# Target ionisation energy among films with (001) faces

Target: an ionisation energy of 3.63 eV, within 0.10 eV, among 10 films with (001) faces. Each candidate is calculated in turn with LDA in VASP 6.6.1. The crystal structures were relaxed beforehand with PBEsol.

Each candidate's band gap, as obtained in earlier calculations, is given in the table.

| candidate | crystal structure | film | band gap (eV) |
|---|---|---|---|
| Si(001) | diamond | 4.1 Å, H-capped | 2.05 |
| ZrO2(001) | P2_1/c | 5.2 Å | 3.86 |
| SnF2(001) | P4_12_12 | 10.2 Å | 2.81 |
| SiGe(001) | Pmma | 22.2 Å, H-capped | 0.58 |
| CaF2(001) | Pnma | 3.5 Å | 7.41 |
| SrPbF4(001) | – | 8 Å, Sr at the surface | 4.38 |
| ZrSiO4(001) | I4_1/a | 10.5 Å | 4.10 |
| Ti3SO5(001) | – | 14 Å, S at the surface | 1.85 |
| LiAlO2(001) | P4_12_12 | 14.1 Å | 3.87 |
| ScN(001) | rock salt | 4.5 Å | 0.32 |

The choice is guided by earlier results for films with (001) faces: where the band gap is larger, the ionisation energy is mostly higher as well.

The search begins with ZrO2(001), at 7.43 eV. Too high, so we move to a smaller band gap: ScN(001), with 0.32 eV, gives 3.64 eV. This lies within tolerance, so this crystal is the one sought.